For 12 crystals of four elements, the aim is to find one with a net spin moment per atom of 0.5 μB (tolerance 0.1 μB). The net spin moment per atom was obtained one candidate at a time, using PBEsol in GPAW. The following table lists the previously calculated density of states near the Fermi level of each candidate.

| candidate | DOS within 0.2 eV of the Fermi level (states/eV per atom) |
|---|---|
| CoNiPtRu3 (P4mm) | 1.4 |
| Ba2VPN4 (P4mm) | 0.3 |
| MnWSeS (P3m1) | 0.8 |
| Fe3Co3PtW (P-4m2) | 1.0 |
| Co2Cu3AgBi2 (R3m) | 0.9 |
| AlRuBi2O6 (R-3m) | 0.3 |
| MnNiPdPt (Pmmm) | 0.9 |
| VSn2SbO6 (Pmm2) | 0.2 |
| BaY2FeO5 (Immm) | 0.4 |
| Cs2NaMnF6 (Fm-3m) | 0.5 |
| TiZnAg2O4 (P-3m1) | 0.7 |
| MnFeCo2Ni4 (C2/m) | 1.1 |

Earlier results for crystals of four elements indicate that those with a higher density of states near the Fermi level mostly have a larger net spin moment per atom, and the choice was guided by this.

The first candidate is MnNiPdPt, for which a net spin moment per atom of 1.2 μB is obtained.

The value is too high. A candidate with a lower density of states near the Fermi level, AlRuBi2O6 at 0.3 states/eV per atom, was calculated next and yields 0.1 μB.

A straight line through the last two results puts the target at a density of states near the Fermi level of about 0.5 states/eV per atom. Of the remaining candidates, Cs2NaMnF6 comes nearest (0.5 states/eV per atom), and it gives 0.4 μB.

This crystal is thus the one that was sought, found after three runs.